One candidate at a time, the Debye temperature of 11 crystals of space group Pmm2 is calculated with PET-OMAD-S in UPET 0.3.1 until one comes to 742.74 K, within 10.00 K. The mean atomic mass of each candidate is already known and is listed below.

```json
[
  {"candidate": "GaIn3Sb3P", "mean atomic mass (u)": 101},
  {"candidate": "Si2SnC", "mean atomic mass (u)": 47},
  {"candidate": "TaNb3Bi2P2", "mean atomic mass (u)": 117},
  {"candidate": "In3AgSbAsSe2", "mean atomic mass (u)": 101},
  {"candidate": "Ti2NbMoSi4", "mean atomic mass (u)": 50},
  {"candidate": "YHf2Nb", "mean atomic mass (u)": 135},
  {"candidate": "Ta2SiGe", "mean atomic mass (u)": 116},
  {"candidate": "Si3Ge3SnC", "mean atomic mass (u)": 54},
  {"candidate": "TaNb3Bi4", "mean atomic mass (u)": 162},
  {"candidate": "TaNb3Sb4", "mean atomic mass (u)": 118},
  {"candidate": "Zr3Ti3C2N4", "mean atomic mass (u)": 41}
]
```

Among crystals of space group Pmm2, a higher mean atomic mass mostly goes with a lower Debye temperature, according to earlier results. The search uses this.

1. Run 1 is Si3Ge3SnC. Its Debye temperature is 374.52 K.
2. Too low. The next choice is Zr3Ti3C2N4, whose mean atomic mass is lower at 41 u. It yields 738.37 K.

It matches the target of 742.74 K. Search complete after two runs.